To identify which of 9 crystals of space group Cm has a formation energy of -0.9165 eV/atom within 0.0200 eV/atom, we calculate the candidates one at a time with PBE in VASP 6.6.1.

The following table gives the volume per atom of each candidate as obtained in earlier calculations.

| candidate | volume per atom (Å³) |
|---|---|
| Al2GaBSb4 | 26.95 |
| Al5Ga3Sb2As6 | 25.14 |
| VW2Si5Ge | 13.70 |
| Al2GaIn3N6 | 13.38 |
| Li2P2Te3S3 | 29.36 |
| Cd3HgSe2S2 | 28.15 |
| BiSb3PClO4 | 18.39 |
| MnSiCO | 11.31 |
| ScInO3 | 13.02 |

For crystals of space group Cm, earlier results link a larger volume per atom to a higher formation energy in most cases, which directs the search. The search begins with Cd3HgSe2S2, which yields -0.5068 eV/atom. Since the result is too high, the next candidate has a smaller volume per atom. For Al5Ga3Sb2As6 (25.14 Å³), we obtain -0.3487 eV/atom. For Al5Ga3Sb2As6, the value departs from the target instead of approaching it, so volume per atom only partly guides the choice. We proceed with further candidates. To bring the value down, we select BiSb3PClO4, whose volume per atom of 18.39 Å³ is smaller, and obtain -0.9116 eV/atom. This crystal is the one sought, and the search ends.